Which biaxial strain in the plane normal to [001] gives BN (P6_3/mmc) the wanted pressure

At which biaxial strain in the plane normal to [001] does the pressure of BN (P6_3/mmc) reach 14.69 GPa, within 3.00 GPa? We answer this with PBEsol calculations in the unnamed plane-wave code. Settings available for runs: -4.27, -1.83, -0.31 and +3.26 %. Intermediate values are not covered.

Starting at -4.27 %, the result is 40.11 GPa. The value so far is too high. Since stretching a crystal lowers the pressure in it, the next setting is -0.31 %, which gives 2.36 GPa. A linear estimate from the last two points puts the target near -1.6 %. We run at -1.83 %, the closest setting, and get 15.06 GPa. This meets the target of 14.69 GPa within tolerance, and the search ends after three runs in total.

Below is the full list of runs described above, in chronological order.

<table>
<tr><th>strain (%)</th><th>pressure (GPa)</th></tr>
<tr><td>-4.27</td><td>40.11</td></tr>
<tr><td>-0.31</td><td>2.36</td></tr>
<tr><td>-1.83</td><td>15.06</td></tr>
</table>